### Matching a wanted volume per atom within crystals that contain selenium

The aim here is to find, among 9 crystals that contain selenium, one with a volume per atom of 21.45 Å³ to within 0.50 Å³. Each candidate gets its own PET-OMat-S calculation in UPET, one after the other. For guidance we have the mean atomic mass of all candidates, as follows:

| candidate | structure | mean atomic mass (u) |
|---|---|---|
| Hg2Pb2SeS3 | P3m1 | 124 |
| HfSiSe | P4/nmm | 95 |
| NaBiSe2 | P4/mmm | 97 |
| CrCdSe2 | R3m | 81 |
| Sb8TeSe3 | P3m1 | 112 |
| Ni6SbSe2 | I4mm | 70 |
| BaNiSeO | Cmcm | 73 |
| Pb2SeS | R-3m | 131 |
| SnPb3TeSe2S | Pmm2 | 132 |

We lean on earlier results for crystals that contain selenium, in which a higher mean atomic mass mostly goes together with a larger volume per atom.

1. We began with CrCdSe2, whose volume per atom comes out at 27.02 Å³.
2. Too high. Going to a lower mean atomic mass, we tried Ni6SbSe2 (70 u) and got 14.17 Å³.
3. The straight line through the last two results reaches the target at a mean atomic mass of about 76 u, so BaNiSeO, with 73 u, is next. It comes out at 21.42 Å³.

This is the one we were looking for, found after three runs.